The task is to find which of 10 crystals that contain lead has a band gap of 1.116 eV, within 0.080 eV. We shall calculate the band gap with mBJ in VASP 6.6.1, taking one candidate after another. These calculations start from crystal structures that had been relaxed with another method, namely r2SCAN+rVV10. For every candidate we already know the mean atomic mass, as shown in the following table.

\begin{tabular}{lr}
\hline
candidate & mean atomic mass (u) \\
\hline
CdPbSe2 (Cm) & 119.39 \\
HgPbSe2 (Cm) & 141.43 \\
Pb3O4 (P2\_1/c) & 97.94 \\
PbO (P4/nmm) & 111.60 \\
GeSnPb2F8 (P4mm) & 63.14 \\
Sn5PbO8 (P-1) & 66.34 \\
ZnPbSe2 (Cm) & 107.63 \\
SnPb5O8 (P-1) & 91.62 \\
NbPb2BiO6 (Pmm2) & 81.23 \\
PbS (Cmcm) & 119.63 \\
\hline
\end{tabular}

A helpful pattern from earlier results on crystals that contain lead is that a higher mean atomic mass usually comes with a smaller band gap. We follow it when choosing. The first candidate is SnPb5O8. Its band gap comes out as 3.014 eV. Too high. Following the rule of thumb, we move to a higher mean atomic mass and try HgPbSe2 (141.43 u), which gives 1.125 eV. This lies within the tolerance, so we have found our crystal after two runs.